Finding the biaxial strain in the (0001) plane for a target minimum direct gap in MoS2 (P6_3/mmc)

The task is to find the biaxial strain in the (0001) plane that gives MoS2 (P6_3/mmc) a minimum direct gap of 1.704 eV. The result may differ from the target by 0.020 eV. Each run uses PBE+D3(BJ) in VASP 6.6.1. The only settings that can be computed are 0, +1.2, +2.4 and +3.6 %.

The first setting tried is +1.2 %. The calculation gives 1.577 eV.

The first value lies below the target. One run cannot tell which way to move. A second run at +3.6 % gives 1.349 eV.

A straight line through the last two runs reaches the target at about −0.1 %. The nearest available setting is 0 %. It gives 1.707 eV.

The result lies within the tolerance. The search took three runs in total.